The aim is to determine the strain along [001] under uniaxial stress for which Ni5Pt (Pmmm) attains a mean nearest-neighbour distance of 2.4359 Å, within a tolerance of 0.0030 Å. The calculations are carried out in VASP with PBE. Calculations are available only at the following settings: -3, -2, -1 and 0 %.

The search begins at −1 %, where the result is 2.4573 Å. So far the result is too high. It is known that stretching a crystal usually moves its atoms apart. The search therefore moves to −3 %, which yields 2.4151 Å. A linear estimate based on the last two results places the target near −2.0 %. The closest setting that can be used is −2 %, and it yields 2.4366 Å. The result is within the tolerance, so no further run is needed. In total, three runs were made.